To find a band gap of 5.102 eV, within 0.200 eV, among 12 crystals of two elements, we calculate the band gap of single candidates in turn, with HSE06 in VASP 6.6.1. The crystal structures used here had been relaxed beforehand with PBEsol.

For every candidate the mean atomic mass is known beforehand, and we list it below.

| candidate | structure | mean atomic mass (u) |
|---|---|---|
| ScN | WC type | 29.48 |
| GeSn | zinc blende | 95.67 |
| GdCl3 | P6_3/m | 65.90 |
| IrO2 | rutile | 74.74 |
| MgO | zinc blende | 20.15 |
| VP | NiAs type | 40.96 |
| GdZn | CsCl type | 111.31 |
| MgSe | zinc blende | 51.64 |
| CoPb | P6/mmm | 133.07 |
| MgS | zinc blende | 28.18 |
| Si2Sn | P3m1 | 58.29 |
| Y2O3 | R-3c | 45.16 |

Among crystals of two elements, a higher mean atomic mass has mostly gone together with a smaller band gap in earlier results, and this guides our choice.

The search opens with IrO2. Its band gap is 0.000 eV. We fall short of the target, so the next candidate is MgO, with a lower mean atomic mass of 20.15 u. Its result is 5.230 eV. This value is within the tolerance, so this crystal is the one we wanted.